CdPbTeSe (R3m): uniaxial stress controlled by strain along [0001] under uniaxial stress

A series of AM05 calculations with VASP 6.6.1 was used to identify the strain along [0001] under uniaxial stress at which the uniaxial stress of CdPbTeSe (R3m) comes to −0.70 GPa, within 0.07 GPa. Calculations are available only at the following settings: -1.6, -0.8, +0.8 and +1.6 %.

At −0.8 %, the calculation gives −0.34 GPa. It is known that more stretching needs more tensile stress. As the value so far was too high, the search moved to −1.6 %, where the result was −0.68 GPa. This lies within the tolerance of the target value, and the search therefore stops here.